The task is to find, among 12 films that contain zinc, one with an ionisation energy of 2.145 eV within 0.060 eV. The ionisation energy is calculated with PBE in SIESTA 5.4.2, candidate by candidate. The structures used here had been relaxed with PBEsol. The table lists the band gap of each candidate as obtained in earlier calculations.

| candidate | crystal structure | film | band gap (eV) |
|---|---|---|---|
| K4ZnP2(11-20) | R-3m | 13.9 Å | 0.577 |
| Zn2HgTe2Se(11-20) | P3m1 | 8.6 Å | 1.607 |
| MgZnTe2(11-20) | R3m | 6.6 Å | 2.115 |
| Mg2ZnCdO4(110) | P4mm | 6.6 Å | 1.440 |
| Zn4CdSe5(100) | I-4m2 | 6.1 Å | 1.977 |
| HfZnO3(11-20) | R3c | 7.9 Å | 3.072 |
| MgZnHF3(110) | Cmcm | 4.5 Å | 6.310 |
| Zn2SeS(100) | Pmn2_1 | 5.8 Å | 2.971 |
| ZnCdTe2(11-20) | R3m | 6.6 Å | 1.817 |
| ZnS(11-20) | P6_3mc | 9.5 Å | 3.014 |
| Zn5TeSe3S(010) | Imm2 | 4.0 Å | 2.436 |
| ZnGeN2(100) | Pna2_1 | 8.2 Å | 1.273 |

Earlier results for films that contain zinc show that those with a larger band gap mostly have a higher ionisation energy. This guides the choice.

The first candidate is MgZnHF3(110), with an ionisation energy of 7.893 eV.

The result is above the target, so the next candidate has a smaller band gap. K4ZnP2(11-20), at 0.577 eV, gives 2.153 eV.

This crystal is therefore the one looked for. Search complete after two runs.